The search covers 12 crystals that contain gallium, and ends when a candidate with a band gap of 3.1 eV, within 0.1 eV, is found. Each LDA calculation is done in GPAW. These calculations start from structures that had already been relaxed with PBEsol.

For each candidate, the mean atomic mass is known in advance:

```
candidate  structure  mean atomic mass (u)
MgScGaO4        Imma                  29.0
Ga2SbN            Cm                  68.8
AlGaIn2N4         Pc                  47.8
Ga3As2P         P3m1                  65.0
AlGa2BN4          Pm                  29.2
HfGa2Co2      I4/mmm                  87.2
Y2GaInO6       P-6m2                  45.8
Al2GaP2N        Imm2                  33.3
Ga2HgS4          I-4                  66.9
GaTlTeSe        P4mm                 120.2
GaTlBi2        P-4m2                 173.0
Ga2AsN            Pm                  57.1
```

Candidates are picked using a trend seen in earlier results for crystals that contain gallium, where a higher mean atomic mass mostly goes with a smaller band gap.

First, AlGaIn2N4 is calculated: 1.0 eV. This is too low, so a crystal with a lower mean atomic mass is tried next: MgScGaO4, whose mean atomic mass is 29.0 u. It gives 3.3 eV. A straight line through the last two results puts the target at a mean atomic mass of about 30.6 u. Of the candidates left, AlGa2BN4 comes nearest (29.2 u), and it gives 3.1 eV. The search is complete after three runs, as this is the crystal sought.